Finding the share of Ba replaced by Sr that gives Ba (bcc) the wanted mean nearest-neighbour distance

The goal is a mean nearest-neighbour distance of 4.181 Å for Ba (bcc), within 0.010 Å. We change the share of Ba replaced by Sr and calculate the mean nearest-neighbour distance with PBEsol, using GPAW. You can run the calculation at 0, 25, 50, 75 and 100 %, but at no other setting.

The first run is at 0 %. It gives 4.237 Å. The first setting was at the edge of the range. Its result is too high. The remaining settings all lie on one side of it. Next comes 25 %, which gives 4.187 Å. We are close enough to 4.181 Å now, so we stop. In total we made two runs.